### Crystals that contain germanium: identification of a crystal with a target minimum direct gap

This section searches 11 crystals that contain germanium for a minimum direct gap of 1.35 eV, within 0.10 eV. Calculations are done individually with VASP, using HSE06. Geometry relaxation had been carried out with PBE and was not repeated here. For all candidates the mean atomic mass is available in advance:

| candidate | mean atomic mass (u) |
|---|---|
| SiGe (Pm) | 50.4 |
| HfSiGe4N8 (C2/m) | 43.5 |
| Ge2N2O (Imm2) | 37.9 |
| ZrSiGe4N8 (C2/m) | 37.3 |
| TiGeO3 (P4mm) | 33.7 |
| SiGe (Imm2) | 50.4 |
| SiGeSn3C3 (R3m) | 61.6 |
| Si7Ge5 (P3m1) | 46.6 |
| TiGeO4 (P-42_1m) | 30.7 |
| Si3Ge (P-4m2) | 39.2 |
| Si2GeN4 (P2_1/m) | 26.4 |

The selection uses a trend from earlier results for crystals that contain germanium: where the mean atomic mass is higher, the minimum direct gap is mostly smaller.

1. The search starts with Si2GeN4, which gives 5.07 eV.
2. Too high. Moving to a higher mean atomic mass, the next run is SiGe (Imm2) (mean atomic mass 50.4 u), with a result of 1.01 eV.
3. Fitting a straight line to the last two points, the target corresponds to a mean atomic mass near 48.4 u. Si7Ge5, at 46.6 u, is the nearest candidate left and yields 1.41 eV.

This crystal is the one sought, and the search ends.